## Target Debye temperature for RbF (rock salt): search over pressure

The search looks for the pressure that brings the Debye temperature of RbF (rock salt) to 237.7 K within 0.6 K, using PBEsol calculations in VASP 6.6.1. Only the settings 0, 1, 2 and 3 GPa are available for runs.

Run 1 at 0 GPa: 228.4 K.

Result of the first run, at the edge of the range: too low. The search therefore moves to the only side left and runs 2 GPa, obtaining 237.5 K. That is close enough to 237.7 K, and no further runs are made.